The target is a volume per atom of 30.2 Å³ for In2SbAs (P-4m2), with a tolerance of 0.1 Å³. Runs with PBE in VASP 6.6.1 are made at different values of the pressure until it is met. The accessible settings are limited to 0, 1.5, 3 and 4.5 GPa.

The search begins at 0 GPa, which yields 33.0 Å³. Because pressure lowers the volume per atom, the search can respond to a value that is too high in a definite way. It continues with 3 GPa. That run gives 31.0 Å³. Drawing a straight line through the two latest points places the target near 4.2 GPa. The run is made at 4.5 GPa, the nearest available setting, and gives 30.2 Å³. The run at 4.5 GPa meets the target with a value of 30.2 Å³. This required three runs in total.